Calculations with r2SCAN in VASP are used to determine the share of N replaced by C at which Zr7HfN8 (C2/m) reaches a mean nearest-neighbour distance of 2.2878 Å, allowing a deviation of 0.0040 Å. Calculations are available only at 0, 37.5, 62.5, 75 and 100 %, so the answer can be given only in terms of these settings.

Starting at 0 %, the first run returns 2.2677 Å. With the first run at one end of the range producing a value that was too low, only settings lying on one side were left to examine. Of these, 37.5 % came next, and the result was 2.2874 Å. Since this agrees with the target of 2.2878 Å within the tolerance, no further runs are needed.